We want to know at which strain along [11-20] under uniaxial stress the uniaxial stress of Al2O3 (R3m) comes to -4.0 GPa, give or take 0.4 GPa. The calculations were done with PBE in VASP 6.6.1. I should say that runs are possible at -1.5, -0.75, +0.75 and +1.5 % and at nothing in between.

The first setting tried was +1.5 %, and it gave 3.4 GPa.

Up to now the value is too high. It is known that more stretching needs more tensile stress. Following that, the search moves on to +0.75 %, where the result is 1.8 GPa.

A linear estimate from the last two runs gives about -1.97 %. The next run was therefore at -1.5 %, the nearest available setting, with a result of -3.8 GPa.

That meets the target within the tolerance, so there was no need to go further. In all, the search used three runs.